We look among 9 crystals of three elements for one with a formation energy of -1.538 eV/atom, within 0.100 eV/atom. The formation energy is calculated with PBE in Quantum ESPRESSO 7.5, one candidate after another. We begin from the mean nearest-neighbour distance of the candidates, taken from earlier calculations and given in the table that follows.

```
candidate  structure  mean nearest-neighbour distance (Å)
InBP2          P-4m2                                2.190
HfTiN           Cmmm                                2.141
NbAlO4        Cmc2_1                                1.842
NaTaO3           R-3                                2.026
Sc5InN6         C2/m                                2.240
CaPt3O4        Pm-3n                                2.128
SiGeO4        C222_1                                1.656
MgCo2O4       spinel                                1.936
Sr2Cd5Ag5      P-6m2                                2.979
```

We know from earlier results that, within crystals of three elements, a larger mean nearest-neighbour distance usually comes with a higher formation energy, and we let this guide the choice.

We begin with NaTaO3, whose formation energy comes out at -2.638 eV/atom.

To raise the value, the next candidate is Sc5InN6, with a larger mean nearest-neighbour distance, namely 2.240 Å. Its result is -1.531 eV/atom.

This is close enough to the target of -1.538 eV/atom, so this is the crystal we set out to find.